**Screening of crystals of two elements by maximum zone-centre phonon frequency without LO shift**

The question is which of 10 crystals of two elements has a maximum zone-centre phonon frequency without LO shift of 122.7 cm⁻¹, within 20.0 cm⁻¹. Candidates were calculated one after another with PET-MAD-S 1.6+D3(BJ) using UPET. For each candidate, the mean nearest-neighbour distance is known from previous calculations and is shown in the table below.

```
candidate     structure  mean nearest-neighbour distance (Å)
OsSi              P2_13                               2.3691
K2Se       antifluorite                               3.2882
K2S        antifluorite                               3.1716
SiS2           P4_2/nmc                               2.1475
RuSn2            rutile                               2.5892
ZnTe           wurtzite                               2.6287
AuCl           wurtzite                               2.3412
TiO2           P4_2/nmc                               1.8801
K2Te       antifluorite                               3.4978
SbP5                 Cm                               2.2760
```

Among crystals of two elements, a larger mean nearest-neighbour distance has been found in earlier results to go mostly with a lower maximum zone-centre phonon frequency without LO shift, and the choice of candidates was guided accordingly. The calculation for AuCl, taken first, gave 303.4 cm⁻¹. As the value exceeded the target, ZnTe, whose mean nearest-neighbour distance is larger at 2.6287 Å, was calculated next and gave 185.6 cm⁻¹. This result is too high, so a candidate with a larger mean nearest-neighbour distance was taken next: K2S, with a mean nearest-neighbour distance of 3.1716 Å. It gave 177.8 cm⁻¹. A crystal with a larger mean nearest-neighbour distance was needed after this high value, and K2Se, at 3.2882 Å, was calculated, giving 130.2 cm⁻¹. This crystal is thus the one that was looked for, and no further candidates were calculated.